## Biaxial strain in the (001) plane and the mean nearest-neighbour distance of Al3InP4 (P-43m)

We seek the biaxial strain in the (001) plane at which Al3InP4 (P-43m) has a mean nearest-neighbour distance of 2.4120 Å, within 0.0008 Å. The answer comes from SevenNet-l3i5 calculations in SevenNet. Only the settings -0.5, 0, +0.5 and +1 % are available for runs.

The first run, at 0 %, gives 2.4144 Å. A value that is too high calls for a change of setting. Since stretching a crystal usually moves its atoms apart, the change went toward −0.5 %. This gave 2.4106 Å. Between the neighbouring settings −0.5 % and 0 %, the result passes the target of 2.4120 Å. Neither result is within the tolerance. The closest value is 2.4106 Å, from −0.5 %. A straight line between the two points meets the target at about −0.32 %.